### Screening crystals that contain nitrogen for a target band gap

Which of these 12 crystals that contain nitrogen has a band gap of 2.05 eV, within 0.08 eV? The band gap is calculated with LDA in GPAW, one candidate at a time. For the structures, we relied on a prior relaxation with PBEsol.

We already have the mean atomic mass for all candidates, as shown here:

| candidate | mean atomic mass (u) |
|---|---|
| BC2N (P222_1) | 12 |
| MgGePb2N4 (Ama2) | 71 |
| MgMoN2 (P6_3/mmc) | 37 |
| Zr2Ta2PC2N (P4/mmm) | 77 |
| Zr3Ti5N4 (Amm2) | 47 |
| Li2PCN (I4mm) | 14 |
| Hf2CN (P-6m2) | 96 |
| Ga3AlN4 (Pm) | 37 |
| ScBN2 (P3m1) | 21 |
| Sc2AlGa3P3N3 (Cm) | 38 |
| AlInB6N8 (Cm) | 20 |
| HfTi4N5 (Immm) | 44 |

Among crystals that contain nitrogen, a higher mean atomic mass has mostly gone with a smaller band gap in earlier results, and the search uses that as a guide. Starting with HfTi4N5, we get 0.00 eV. The result is below the target, so the next candidate should have a lower mean atomic mass. Li2PCN, with 14 u, comes out at 1.89 eV. That is too low, so next comes a crystal with a lower mean atomic mass: BC2N, at 12 u. It gives 2.06 eV. This crystal is the one we were after, and the search ends.